Choosing the biaxial strain in the (001) plane to tune the density of AlGa2As3 (Imm2)

Using CP2K and PBE+D3(BJ), we sought the biaxial strain in the (001) plane at which the density of AlGa2As3 (Imm2) comes to 4.77 g/cm³, with a tolerance of 0.01 g/cm³. No setting other than -1.6, -0.8, 0, +0.8 and +1.6 % can be run.

A first calculation at 0 % yields 4.69 g/cm³. With the value too low and given that stretching a crystal usually lowers its density, the search continues at -1.6 %: 4.77 g/cm³. This lies close enough to the target of 4.77 g/cm³, and the search is complete after two runs.